At which share of Sc replaced by Lu does the band gap of YSc3O6 (R3) come to 4.098 eV, within 0.030 eV? This is determined here by calculations with PBEsol, carried out in CP2K 2026.2. Runs can be performed at 0, 33.3, 66.7 and 100 %, and at no settings in between.

The search begins at 0 %, with a result of 4.271 eV. The opening run sat at one end of the available settings, and the value it produced was too high. The remaining candidates all lie on one side, so 33.3 % comes next. Its result is 4.092 eV.

After two runs, the target is reached: 33.3 % gives 4.092 eV, close enough to 4.098 eV. Between the runs, the value would equal 4.098 eV exactly at roughly 32.2 %, by interpolation.